Finding the share of Zn replaced by Mg that gives ZnS (wurtzite) a chosen volume per atom

We want the volume per atom of ZnS (wurtzite) to come to 21.68 Å³, give or take 0.10 Å³, by changing the share of Zn replaced by Mg. Each run is a calculation with MACE-MPA-0 in MACE 0.3.16. Only the following settings are available for runs: 0, 12.5, 50, 87.5 and 100 %.

The first run, at 87.5 %, gives 22.80 Å³. The value is above the target. With only one run we do not yet know the direction, so we try 100 % and obtain 23.19 Å³.

From a straight line through the last two points we estimate 52 %. The closest setting available is 50 %, giving 21.69 Å³. This result is close enough to the target of 21.68 Å³, and we stop here after three runs.